At which biaxial strain in the (0001) plane does the volume per atom of HfW3S8 (P-6m2) reach 17.804 Å³, within 0.040 Å³? Calculations with GFN1-xTB in tblite answer this. Runs are possible only at -3, -2, -1 and 0 %.

Start at 0 %. The result is 18.090 Å³. The value so far is too high. We know that stretching a crystal usually gives it more volume. So the next setting is -2 %. It gives 17.507 Å³. The last two runs give a straight line. It reaches the target at about -1.0 %. We run at -1 %, the nearest setting, and get 17.797 Å³. The value lies within the tolerance, so we stop.